Matching a wanted formation energy within crystals that contain ruthenium

Among 8 crystals that contain ruthenium, we look for one with a formation energy of -0.48 eV/atom, within 0.05 eV/atom. Each candidate is calculated in turn with PBEsol in the unnamed code. The candidates and their mean nearest-neighbour distances, as found in earlier calculations, are these:

| candidate | mean nearest-neighbour distance (Å) |
|---|---|
| Ru3MoSi2 (P4/mmm) | 2.513 |
| Ba2LiRuO6 (Fm-3m) | 2.093 |
| NiCuRu2 (P3m1) | 2.516 |
| ThRu2Pb2 (I4/mmm) | 2.795 |
| CoRu2 (P-62m) | 2.555 |
| Ni3RuSi4 (Pm) | 2.301 |
| IrRuO4 (Cmmm) | 1.943 |
| NiIr2RuSi8 (Pmmm) | 2.383 |

Within crystals that contain ruthenium, earlier results link a larger mean nearest-neighbour distance to a higher formation energy in most cases. This points the search to the next candidate.

For Ba2LiRuO6, calculated first, the result is -2.00 eV/atom.

Too low. The next candidate should have a larger mean nearest-neighbour distance, so we take CoRu2 (2.555 Å). Its result is 0.09 eV/atom.

Based on a straight line through the last two values, the target lies at a mean nearest-neighbour distance of approximately 2.429 Å. The closest candidate not yet calculated is NiIr2RuSi8, at 2.383 Å, and its result is -0.49 eV/atom.

This crystal is therefore the one sought, and the search ends after three runs.